# Finding a crystal with the wanted volume per atom among crystals that contain praseodymium

Out of 8 crystals that contain praseodymium, I wanted one whose volume per atom came to 16.6 Å³ within 0.3 Å³. I ran SevenNet-l3i5 calculations in SevenNet, one candidate after another. Here is the mean atomic mass for each candidate, which was known beforehand.

```
candidate   structure  mean atomic mass (u)
Ba2PrSbO6       Fm-3m                  63.3
Sr2PrSbO6       Fm-3m                  53.4
BaSrPrSbO6      F-43m                  58.4
Pr2O3           P-3m1                  66.0
BaLiPrTeO6      F-43m                  50.9
Pr2TiAlO6         R-3                  45.3
PrGa3Pt         I-4m2                 109.0
PrAl2Au2       P4/nmm                 117.8
```

I relied on a trend seen in earlier results for crystals that contain praseodymium: a higher mean atomic mass mostly came with a larger volume per atom.

The search began with BaSrPrSbO6, for which I got 16.2 Å³.

Too low, so I moved to a higher mean atomic mass and tried Ba2PrSbO6, whose mean atomic mass is 63.3 u. The result was 16.5 Å³.

That was within the tolerance of the target, so this crystal was the one I was looking for.